Finding the thickness of a hydrogen-capped film with (11-20) faces that gives Si2GeSn (R3m) a chosen minimum direct gap

Our target is a minimum direct gap of 2.314 eV for Si2GeSn (R3m), with a tolerance of 0.050 eV. The setting we vary is the thickness of a hydrogen-capped film with (11-20) faces, and each run uses r2SCAN in VASP. The workflow can run calculations only at 4.1, 6.2, 8.3 and 10.3 Å.

A first run at 8.3 Å yields 1.434 eV. That falls short of the target. To learn which way to move, we run a second calculation at 6.2 Å and obtain 1.721 eV.

The last step went the right way but not far enough, so the next run is at 4.1 Å, further on. It gives 2.305 eV. This meets the target within the tolerance, and the search is complete after three runs.